Among 9 crystals of space group R-3c, we seek one with a band gap of 1.38 eV ± 0.10 eV, computing candidates in turn with AM05 using Quantum ESPRESSO 7.5. All crystal structures had been relaxed with PBEsol prior to these calculations. Each candidate's mean atomic mass is available beforehand:

```
candidate	mean atomic mass (u)
LiNO3	13.8
Sc2O3	27.6
Al2O3	20.4
YAlO3	32.8
TiHgO3	59.3
CdCO3	34.5
ZnCO3	25.1
NaNO3	17.0
YFeO3	38.5
```

Earlier results for crystals of space group R-3c show that a higher mean atomic mass mostly goes with a smaller band gap, which guides the choice.

The first candidate, LiNO3, gives 3.08 eV.

The result exceeds the target. Next is Sc2O3, with a higher mean atomic mass of 27.6 u, which yields 4.22 eV.

Sc2O3 departs from the expected trend, moving away from the target. Factors beyond the mean atomic mass matter, and the search continues. Since the value lies above the target, we turn to TiHgO3, whose mean atomic mass is higher at 59.3 u. It gives 1.39 eV.

With this result, the crystal matching 1.38 eV is found.